# Finding the pressure that gives SrTi2PbO6 (P4mm) the wanted band gap

Let's find which pressure brings the band gap of SrTi2PbO6 (P4mm) to 1.59 eV, within 0.01 eV. The calculations use PBE in VASP 6.6.1. Runs exist for 0, 2.5, 5 and 7.5 GPa. Those are the only settings we can pick from.

We start at 0 GPa and get 1.69 eV. So the opening run was at the edge of the range, and it gave too high a value. There is no room to go further out, which means every remaining candidate is on one side. We take 2.5 GPa next and get 1.62 eV. We're closer but still short of the target, so we go on to 7.5 GPa. That gives 1.55 eV. A linear estimate from the last two points puts the target near 4.6 GPa. So we go to 5 GPa, the closest available setting, and get 1.59 eV. This is close enough to the target of 1.59 eV, and we can stop.